This section looks for a crystal among 11 crystals that contain nickel whose density is 7.91 g/cm³, within 0.10 g/cm³. Candidates are calculated one after another with PBE in the unnamed code. The following table lists the known mean atomic mass of each candidate.

| candidate | structure | mean atomic mass (u) |
|---|---|---|
| NiGe | Pnma | 65.7 |
| NiGe | Cmmm | 65.7 |
| Al3Co2Ni | P-3m1 | 42.9 |
| Ni2Cu | P-62m | 60.3 |
| NiO | zinc blende | 37.3 |
| TiNi3Si4 | R3 | 42.0 |
| NiO | Cm | 37.3 |
| NiSi | WC type | 43.4 |
| NiN2 | I4/mmm | 28.9 |
| Ni2Cu3 | P-3m1 | 61.6 |
| Ni3Si | Cu3Au type | 51.0 |

For crystals that contain nickel, earlier results suggest that the density is mostly higher where the mean atomic mass is higher. Candidates are chosen with this in mind.

The search begins with NiO (Cm), which gives 6.46 g/cm³.

That is too low, so a crystal with a higher mean atomic mass comes next: Ni3Si, with 51.0 u. It gives 7.86 g/cm³.

The search ends here, since this crystal meets the target of 7.91 g/cm³.